Among 10 titanium vacancies, one is sought whose defect formation energy equals 15.021 eV within 0.200 eV. Each candidate is calculated in turn with PBEsol in VASP.

The following table summarizes the outward shift of the neighbours of the candidates, as obtained in earlier calculations.

```json
[
  {"candidate": "Ti4Co7Ge6", "crystal structure": "Im-3m", "defect": "Ti vacancy, cell of 33 atoms", "mean outward shift of neighbours (Å)": -0.043},
  {"candidate": "TiCoSb", "crystal structure": "half-Heusler", "defect": "Ti vacancy, cell of 23 atoms", "mean outward shift of neighbours (Å)": 0.023},
  {"candidate": "HfTi4N5", "crystal structure": "C2/m", "defect": "Ti vacancy (site 2 of 2), cell of 29 atoms", "mean outward shift of neighbours (Å)": 0.081},
  {"candidate": "Ti4CN3", "crystal structure": "R-3m", "defect": "Ti vacancy (next to 3 C and 3 N), cell of 31 atoms", "mean outward shift of neighbours (Å)": 0.059},
  {"candidate": "ZrTi3P2Te4", "crystal structure": "–", "defect": "Ti vacancy (site 3 of 3), sheet, cell of 19 atoms", "mean outward shift of neighbours (Å)": 0.069},
  {"candidate": "TiN", "crystal structure": "I4/mmm", "defect": "Ti vacancy, −1% biaxial strain in the (001) plane, cell of 31 atoms", "mean outward shift of neighbours (Å)": 0.029},
  {"candidate": "Ti7WN8", "crystal structure": "P-3m1", "defect": "Ti vacancy (site 1 of 3), cell of 31 atoms", "mean outward shift of neighbours (Å)": 0.079},
  {"candidate": "TiNbC2", "crystal structure": "R-3m", "defect": "Ti vacancy, cell of 27 atoms", "mean outward shift of neighbours (Å)": 0.061},
  {"candidate": "TiPdSi2", "crystal structure": "Pmn2_1", "defect": "Ti vacancy, cell of 31 atoms", "mean outward shift of neighbours (Å)": -0.071},
  {"candidate": "BaSrTi2O6", "crystal structure": "P4mm", "defect": "Ti vacancy (site 1 of 2), cell of 29 atoms", "mean outward shift of neighbours (Å)": 0.134}
]
```

In earlier results for titanium vacancies, those with a larger outward shift of the neighbours mostly had a higher defect formation energy. The search relies on this trend when choosing candidates.

The first candidate is the Ti vacancy in Ti7WN8, whose defect formation energy comes out as 3.597 eV. This is too low, so the next candidate should have a larger outward shift of the neighbours: the Ti vacancy in BaSrTi2O6, with 0.134 Å. It gives 14.889 eV. This crystal meets the target of 15.021 eV within the tolerance, and the search ends after two runs.